Target: an effective hole mass of 6.557 mₑ, within 0.100 mₑ. Candidates: 13 crystals of three elements. Method: PBE+D3(BJ) in VASP, one calculation at a time. Below is the minimum direct gap for each candidate, taken from earlier calculations.

```
candidate	structure	minimum direct gap (eV)
Ga4TeSe3	P2/m	0.554
Au2IBr	I4_1md	1.957
MoSeS	P6_3mc	1.595
LiIO4	I4_1/a	1.674
VOF3	P2_1/c	3.337
Zn2PI	R3m	0.861
Zr4Se3S5	Cm	0.610
Bi2Te2S	R3m	0.601
LiGaBr4	Cmmm	1.117
ZnPb3O4	P4mm	1.766
ZnSnS3	P3m1	0.934
SnPbP2	R3m	0.729
SiPbN2	R3m	1.547
```

Earlier results for crystals of three elements show a trend. Those with a larger minimum direct gap mostly have a larger effective hole mass. This guides the choice.

For Ga4TeSe3, the first candidate, the calculation gives 0.183 mₑ.

The last result is too low. So a crystal with a larger minimum direct gap is next: VOF3, with 3.337 eV. It gives 6.512 mₑ.

The result is within the tolerance. The search ends with this crystal.